### Bi3SbTe6 (single layer): reaching a target electron affinity by varying the biaxial strain in its plane

Target: an electron affinity of 4.0 eV for Bi3SbTe6 (single layer), within 0.1 eV. The biaxial strain in its plane is varied. Runs use r2SCAN in VASP 6.6.1. Geometries were not relaxed here. They were taken from a relaxation with PBEsol. Runs are available only at -2.4, -1.2, 0 and +1.2 %.

First run: -2.4 %, giving 3.8 eV. The first run used the setting at the end of the range, and its value was too low. Only settings on one side remain. The next run uses 0 % and gives 4.2 eV. A straight line through the two latest runs meets the target at about -1.2 %. At -1.2 %, the nearest setting, the run gives 4.0 eV. This meets the target of 4.0 eV. No further runs.